We look for a crystal among 10 crystals that contain indium with a minimum direct gap of 1.20 eV. A result within 0.06 eV counts. Each candidate is calculated on its own with PBE+D4 in VASP 6.6.1. The structures used here come from an earlier relaxation with PBE. The table below gives the known mean atomic mass of every candidate.

```
candidate	structure	mean atomic mass (u)
Al2InN3	Cmc2_1	35
GaInTeS	Pm	86
InHO2	Pmn2_1	37
GaInO3	Cm	47
InP	zinc blende	73
AlGaIn2O6	P-6m2	42
AlGaIn2O6	R3	42
In2Se3	Imm2	93
Ga2InP3	P3m1	58
AlGaIn2N4	Cm	48
```

Among crystals that contain indium, a higher mean atomic mass mostly goes with a smaller minimum direct gap. This is known from earlier results. It guided my choice.

For InHO2, the first candidate, we get 1.74 eV.

The result is above the target. The next candidate should have a higher mean atomic mass. We choose Ga2InP3, at 58 u. It gives 0.77 eV.

A linear estimate from the last two results gives a mean atomic mass of about 49 u. AlGaIn2N4 is the closest of the remaining candidates, with 48 u. It gives 0.73 eV.

With AlGaIn2N4, we got further from the target. This does not fit the rule of thumb. The mean atomic mass is only part of the story. The search continues. Since the result is too low, we look for a lower mean atomic mass. AlGaIn2O6 (P-6m2) has 42 u. Its result is 1.96 eV.

From the last two results, a straight line suggests a mean atomic mass near 46 u. We take GaInO3, whose mean atomic mass is 47 u. The result is 1.18 eV.

It meets the target within the tolerance. The search needed five runs to find this crystal.